Suppose we need Ni3Pd3Si2Ge (P-6) with a lattice parameter a of 6.0230 Å, within 0.0060 Å. Which pressure achieves this? Calculations with PBEsol in Quantum ESPRESSO will tell. Calculations are available only at the following settings: 0, 4, 8, 12 and 16 GPa.

The first run, at 0 GPa, gives 6.1470 Å.

The value so far is too high. Because pressure usually shortens the lattice parameters, the next setting should lie on the side this indicates, so we try 8 GPa. It gives 6.0787 Å.

Fitting a straight line to the last two results puts the target at roughly 14.5 GPa. Running at 16 GPa, the nearest setting, gives 6.0200 Å.

That value lies close enough to the target of 6.0230 Å, and the search stops after three runs.